We want the share of K replaced by Na at which the lattice parameter c of K2TeO3 (P-3) comes to 6.60 Å, give or take 0.04 Å. Calculations with PBEsol in GPAW should tell us. For this study, runs are limited to 0, 25, 50, 75 and 100 %, with nothing in between.

Our first run is at 100 %. It comes out at 6.26 Å. Run one was already at the end of the range, and the value was too low. That leaves one direction to go, so the next run used 50 %. Result: 6.61 Å. Close enough to the target of 6.60 Å, so we are done after two runs. Interpolated between runs, the setting for exactly 6.60 Å comes to about 51.4 %.